## Among crystals that contain tin: a crystal with a target minimum direct gap

Here, 15 crystals that contain tin are candidates. One of them should have a minimum direct gap of 0.41 eV, within 0.10 eV. The candidates are calculated one by one with r2SCAN, using the unnamed plane-wave code. Values of formation energy from earlier calculations are available for all candidates. They are shown here.

```
candidate    structure  formation energy (eV/atom)
Zr2HfSnS2O6       Fmm2                     -2.7076
SnO2            P3_121                     -1.4493
MoSnH2O6           R-3                     -1.3776
Hf3SnO8             P2                     -3.2854
Mg3Al2SnO8          Cm                     -2.8255
Ba3TiSn2O9       P-3m1                     -2.7815
Sn5PbTe6          C2/m                     -0.3013
TaSn2BiO6         Amm2                     -1.7882
Be2SiSnP4          I-4                     -0.3601
SiSn          wurtzite                      0.1605
HfSnS4            Imma                     -1.1116
Ba2SrSn3O9        Cmmm                     -2.4582
Mg2SnS3           Immm                     -1.1802
ZrHfSn2O6       P4/mmm                     -2.4979
Ge3SnO8           Immm                     -1.7887
```

Among crystals that contain tin, a higher formation energy has mostly been found together with a smaller minimum direct gap. The choice of candidates is guided by this. The search begins with Mg2SnS3. It gives 1.34 eV. Too high a value is found. Next comes Be2SiSnP4, whose formation energy is higher, at -0.3601 eV/atom. The result is 1.55 eV. For Be2SiSnP4, the value moved the wrong way. The formation energy is therefore not the only factor. The search goes on. With the result above the target, the next choice is SiSn, which has a higher formation energy of 0.1605 eV/atom. Its result is 0.44 eV. The crystal sought has therefore been found.